At which biaxial strain in the (001) plane does Sn (diamond) reach an in-plane stress of 0.771 GPa, within 0.090 GPa? I worked this out with PBEsol calculations in VASP. Runs are possible at -1.5, -0.75, +0.75 and +1.5 % and at no setting in between.

The run at -0.75 % came first, with -0.448 GPa.

With the current value too low, and given that more stretching needs more tensile stress, the sensible next step was +1.5 %. It produced 0.831 GPa.

This lands close enough to the target of 0.771 GPa, and the search ended after two runs.

Exactly 0.771 GPa should lie at about +1.394 %, interpolating between the runs.